At which pressure does the lattice parameter b of HfTaGeO6 (Imm2) reach 4.98 Å, within 0.01 Å? We answer this with PBEsol calculations in VASP 6.6.1. The workflow accepts only 0, 5, 10 and 15 GPa as settings, so the answer has to come from this list.

Our first run uses 10 GPa and returns 4.91 Å. With the value too low, we turn to 5 GPa, because pressure usually shortens the lattice parameters. This run gives 4.94 Å. Fitting a straight line to the last two runs puts the target near -1.7 GPa. We take 0 GPa, the closest setting, which yields 4.98 Å. That is close enough to the target of 4.98 Å, and the search ends.